Goal: the biaxial strain in the (001) plane at which the minimum optical phonon frequency of Ga2BP3 (Imm2) reaches 99 cm⁻¹, within 1 cm⁻¹. Calculations with PBEsol in the unnamed code answer this. Calculations can be run at -3, -1.5, 0, +1.5 and +3 % and at no other settings.

At 0 %, the first run gives 103 cm⁻¹. Too high. One point gives no direction, so the second run is at −1.5 %, giving 99 cm⁻¹. This is close enough to the target, and the search ends after two runs.